Which of 13 films that contain tin has a surface energy of 0.438 J/m² within 0.030 J/m² is determined by MACE-MPA-0 calculations in MACE, one candidate at a time. Earlier calculations provide the mean nearest-neighbour distances below for the candidates.

| candidate | crystal structure | film | mean nearest-neighbour distance (Å) |
|---|---|---|---|
| TiSnO4(100) | I-4m2 | 7.7 Å | 1.94 |
| AuPdSn8(010) | C222 | 11.8 Å | 2.82 |
| CuAg2Sn(100) | Pmn2_1 | 9.2 Å | 2.82 |
| IrSnO4(110) | I4_1md | 6.9 Å | 1.99 |
| GeSn(100) | C2/m | 10.8 Å | 2.71 |
| CaSnO3(11-20) | R-3 | 11.0 Å | 2.11 |
| TiSnS4(110) | Imma | 7.5 Å | 2.41 |
| Ni3Sn2Sb2(001) | C2/m | 5.1 Å | 2.57 |
| MgSn(100) | Pmmn | 8.9 Å | 2.97 |
| Cu3AuSn4(10-10) | P-3m1 | 3.7 Å | 2.62 |
| SnSb(100) | I-4m2 | 5.9 Å | 3.08 |
| Li2SnN2(10-11) | P-3m1 | 10.0 Å | 2.02 |
| CuAuSn8(100) | C222 | 10.0 Å | 2.74 |

In films that contain tin, earlier results link a larger mean nearest-neighbour distance mostly to a lower surface energy. This trend guides which candidate comes next. The surface energy of SnSb(100), the first candidate, comes out as 0.235 J/m². Since the value falls short of the target, AuPdSn8(010) follows, with a smaller mean nearest-neighbour distance (2.82 Å) and a result of 0.346 J/m². A linear estimate from the last two results gives a mean nearest-neighbour distance of about 2.60 Å. The closest remaining candidate, Cu3AuSn4(10-10) at 2.62 Å, yields 0.499 J/m². The last two results, joined by a straight line, point to a mean nearest-neighbour distance of about 2.70 Å. The nearest candidate left is GeSn(100) (2.71 Å), which gives 0.449 J/m². With the target of 0.438 J/m² met within tolerance, this crystal ends the search. In total, four runs were made.